## Mean nearest-neighbour distance of FeSi (P2_13) as a function of strain along [110] under uniaxial stress

At which strain along [110] under uniaxial stress does the mean nearest-neighbour distance of FeSi (P2_13) reach 2.2622 Å, within 0.0007 Å? r2SCAN calculations in VASP answer this. The answer is limited to the computed settings, which are -1.5, 0, +1.5 and +3 %.

A first calculation at 0 % yields 2.2566 Å. The current result is too low, and stretching a crystal usually moves its atoms apart. The search therefore moves to +1.5 %. This gives 2.2619 Å. This value is close enough to 2.2622 Å, so no further runs are needed. Total: two runs.